### Finding the share of Zn replaced by Hg that sets the volume per atom of ZnSe (wurtzite)

This search determines the share of Zn replaced by Hg that brings the volume per atom of ZnSe (wurtzite) to 29.536 Å³ (tolerance 0.300 Å³). Each run is an r2SCAN calculation in VASP 6.6.1. Runs are available only at 0, 25, 50, 75 and 100 %.

The search starts at 50 %, where the value is 26.019 Å³. The value falls short of the target. With a single point the direction is unknown, so the next run is at 0 %, giving 22.754 Å³.

Reversing direction, the run at 100 % gives 29.726 Å³. The value falls inside the tolerance, and the search ends here.